### Finding the thickness of a film with (110) faces that gives GaAs (zinc blende) a chosen minimum direct gap

To find the thickness of a film with (110) faces for which the minimum direct gap of GaAs (zinc blende) is 0.7 eV (within 0.1 eV), I ran a series of PBE calculations in Quantum ESPRESSO. Only 4.1, 8.2, 12.2 and 16.3 Å can be used as settings.

A first run at 8.2 Å results in 1.1 eV. The value is too high. Since one run alone does not indicate the direction, I tried 12.2 Å next and obtained 0.9 eV. The change was in the right direction but too small. Going further, to 16.3 Å, gives 0.7 eV. This falls within the tolerance, which ends the search after three runs.